Finding the strain along [0001] under uniaxial stress that gives ScAl2In3N6 (P3m1) a wanted mean nearest-neighbour distance

I ask at which strain along [0001] under uniaxial stress the mean nearest-neighbour distance of ScAl2In3N6 (P3m1) reaches 2.0157 Å, within 0.0010 Å, and answer it with PBEsol calculations in VASP. The available settings are limited to 0, +1.5, +3 and +4.5 %. No other settings can be run.

I start at 0 % and obtain 2.0080 Å. I next try +1.5 %, because the current value is too low and stretching a crystal usually moves its atoms apart. The run gives 2.0127 Å. From the last two runs, a straight line points to about +2.5 %. At +3 %, the nearest available setting, the result is 2.0183 Å. Since the settings +1.5 % and +3 % are adjacent and bracket 2.0157 Å without either coming within the tolerance, no setting satisfies the target. I take +3 %, with 2.0183 Å, as the closest result. Linear interpolation between the two suggests about +2.3 %.

I list all runs described above in the order in which I made them.

```
strain (%)  mean nearest-neighbour distance (Å)
0                                        2.0080
1.5                                      2.0127
3                                        2.0183
```